## Screening crystals of space group R-3m for a given effective hole mass

Which of 9 crystals of space group R-3m has an effective hole mass of 1.276 mₑ, within 0.080 mₑ? The effective hole mass is calculated with PBE+D3(BJ) in GPAW 26.7.0, one candidate at a time. Earlier calculations supply the band gap for all candidates, which are listed here.

```json
[
  {"candidate": "Bi3SbS6", "band gap (eV)": 0.36},
  {"candidate": "CdPtH6", "band gap (eV)": 2.83},
  {"candidate": "CdPtCl6", "band gap (eV)": 1.65},
  {"candidate": "GaS", "band gap (eV)": 1.43},
  {"candidate": "MgCl2", "band gap (eV)": 5.57},
  {"candidate": "CdPtBr6", "band gap (eV)": 0.99},
  {"candidate": "NiCl2", "band gap (eV)": 1.04},
  {"candidate": "Bi2TeSe2", "band gap (eV)": 0.51},
  {"candidate": "Bi2S3", "band gap (eV)": 0.54}
]
```

Among crystals of space group R-3m, a larger band gap mostly goes with a larger effective hole mass, according to earlier results. The choice of candidate follows this.

Calculated first, CdPtH6 gives an effective hole mass of 1.153 mₑ. That lies below the target. Choosing a larger band gap leads to MgCl2, at 5.57 eV, which gives 1.234 mₑ. This crystal is the one that was looked for, so the search ends here.